Runs with PBE in VASP are to find the biaxial strain in the (0001) plane at which the band gap of B2PN (R3m) is 0.202 eV, within 0.020 eV. Choice of setting is restricted to -0.75, 0, +0.75 and +1.5 %.

Run 1, at 0 %, gives 0.320 eV. Too high. A second run at −0.75 % shows which way to go. It gives 0.189 eV. This lies within tolerance. No further runs are needed.